## Rb2VAsP (Immm): finding the pressure that gives the wanted lattice parameter a

The task is to find the pressure that brings the lattice parameter a of Rb2VAsP (Immm) to 4.6547 Å, within 0.0050 Å. Calculations with PBEsol in VASP answer it. At present the workflow accepts just the settings 0, 1.5, 3 and 4.5 GPa.

The first result is 4.7236 Å, at 0 GPa. The result so far is too high. Since pressure usually shortens the lattice parameters, the search moves to 1.5 GPa, which gives 4.6896 Å. A straight line through the last two runs reaches the target at about 3.0 GPa. The nearest available setting is 3 GPa, and it gives 4.6578 Å. That meets the tolerance, and the search for 4.6547 Å ends here.